Strain along [0001] under uniaxial stress needed to reach a target product of resistivity and mean free path in Be (hcp)

We look for the strain along [0001] under uniaxial stress at which the product of resistivity and mean free path of Be (hcp) equals 22.24 ×10⁻¹⁶ Ω m², allowing a tolerance of 0.30 ×10⁻¹⁶ Ω m². The answer comes from calculations with PBEsol in the unnamed code. Calculations are available only at the following settings: -2.4, -1.2, 0, +1.2 and +2.4 %.

Run one is made at -1.2 %. It gives 18.23 ×10⁻¹⁶ Ω m².

This is too low, and with only one run it is not yet clear which way to go. A second run is therefore made at -2.4 %, giving 17.03 ×10⁻¹⁶ Ω m².

Drawing a straight line through the last two points gives about +2.8 % for the target. The nearest setting we can use is +2.4 %. It gives 22.18 ×10⁻¹⁶ Ω m².

The value is within the tolerance, which completes the search after three runs.